## Screening crystals that contain silver for a target Young's modulus

Among 14 crystals that contain silver, I look for one with a Young's modulus of 91.47 GPa, within 4.00 GPa, calculating one candidate at a time with PET-OMat-S in UPET.

Here is the formation energy for each candidate, as known from earlier calculations.

```
candidate     structure  formation energy (eV/atom)
LiIn2AgTe4          I-4                      -0.475
CoAgPdPt           Pmmm                       0.115
Fe3Ag4Pd3Pt2       P2/m                       0.041
ZrAg3B2          P6/mmm                       0.560
Ni3Ag3Sn2         P-4m2                       0.000
Hf2Ag              Cmcm                       0.078
NiCu4AgBi2           Pm                       0.132
Cu3Ag3GeSn         Pmm2                       0.080
CoCuAg             P3m1                       0.279
Al2Cu3Ag           P3m1                      -0.032
ZnAg2SiTe4          I-4                      -0.196
TaAgN2             R-3m                      -0.520
FeAg3              Pmm2                       0.288
Ag2HgSnSe2S2       Amm2                      -0.235
```

For crystals that contain silver, earlier results show the formation energy and the Young's modulus mostly rising together. I use this to pick the next candidate. My first calculation is for Cu3Ag3GeSn and gives 58.17 GPa. The value is too low. Next is FeAg3, with a higher formation energy of 0.288 eV/atom, and it gives 89.43 GPa. This meets the target 91.47 GPa within the tolerance, and the search ends with this crystal.